On the strain along [100] under uniaxial stress needed for a given maximum zone-centre phonon frequency without LO shift in CdZnS2 (P-4m2)

Calculations with PBE in VASP 6.6.1 are used to find at which strain along [100] under uniaxial stress the maximum zone-centre phonon frequency without LO shift of CdZnS2 (P-4m2) comes to 298.6 cm⁻¹, within 0.5 cm⁻¹. Runs could be performed at -4.5, -3, -1.5 and 0 % and at no other settings.

The search begins at 0 %, which gives 292.2 cm⁻¹. With the first run placed at the extreme end of the range and its result too low, the search could only move in one direction. −1.5 % was therefore tried next, giving 295.6 cm⁻¹.

Drawing a straight line through the last two results puts the target near −2.8 %, so the next run is at −3 %, the closest setting available. It gives 298.9 cm⁻¹. That result is within the tolerance, and no further runs were needed.